Which of these 12 crystals of two elements has a mean nearest-neighbour distance of 2.6951 Å, within 0.0400 Å? We calculate the mean nearest-neighbour distance one candidate at a time, using optB88-vdW in CP2K. For every candidate, the mean atomic mass is known in advance. It is given below.

| candidate | mean atomic mass (u) |
|---|---|
| WSe2 (P6_3mc) | 113.93 |
| PtSe2 (CdI2 type) | 117.67 |
| SiGe (Pmm2) | 50.36 |
| ZnTe (zinc blende) | 96.49 |
| Nb2O5 (C2/c) | 37.97 |
| BaSe2 (I4/mmm) | 98.42 |
| CaPd (CsCl type) | 73.25 |
| Al2Ru (Cmcm) | 51.68 |
| InP (zinc blende) | 72.90 |
| SiO2 (I4_1/amd) | 20.03 |
| SiC3 (R3m) | 16.03 |
| RuMo (WC type) | 98.51 |

For crystals of two elements, earlier results show a trend: those with a higher mean atomic mass mostly have a larger mean nearest-neighbour distance. The search uses this.

The first run is on Nb2O5. It gives 1.8757 Å. Below target. Next candidate: RuMo, whose mean atomic mass is higher at 98.51 u. Result: 2.7469 Å. By a straight line through the last two results, the target lies near 94.91 u in mean atomic mass. ZnTe is closest at 96.49 u. It gives 2.6903 Å. Result accepted: ZnTe, with 2.6903 Å. Total: three runs.